This report tracks a search: we vary the strain along [001] under uniaxial stress for Bi2SeO2 (I4/mmm) until its maximum zone-centre phonon frequency without LO shift reaches 433 cm⁻¹ within 1 cm⁻¹, calculating with MACE-MPA-0+D3(BJ) in MACE 0.3.16. At present the workflow accepts just the settings 0, +1.5, +3 and +4.5 %.

The first run, at 0 %, gives 430 cm⁻¹. Because the first run starts at the end of the available range and falls short of the target, the search continues only on the remaining side. Setting +3 % follows and yields 436 cm⁻¹. The last two runs define a straight line that meets the target at roughly +1.5 %. We take +1.5 %, the nearest available setting, and obtain 433 cm⁻¹. This lies within the tolerance, and the search closes after three runs.